## The pressure at which LiNbS2 (P6_3/mmc) attains a given minimum optical phonon frequency

The question is at which pressure the minimum optical phonon frequency of LiNbS2 (P6_3/mmc) reaches 56.75 cm⁻¹, within 0.80 cm⁻¹. Calculations with PBE in Quantum ESPRESSO 7.5 provide the answer. Only the settings 0, 2, 4 and 8 GPa can be examined, as the runs are restricted to these values.

A first run at 2 GPa produces 61.51 cm⁻¹. To learn how the value responds, a second run at 4 GPa follows the first, too high, result. It gives 65.77 cm⁻¹. From the last two runs, a linear estimate puts the target at roughly -0.2 GPa. The closest setting that can be used is 0 GPa, where the value is 57.02 cm⁻¹. This is close enough to the target of 56.75 cm⁻¹, and the search ended after three runs.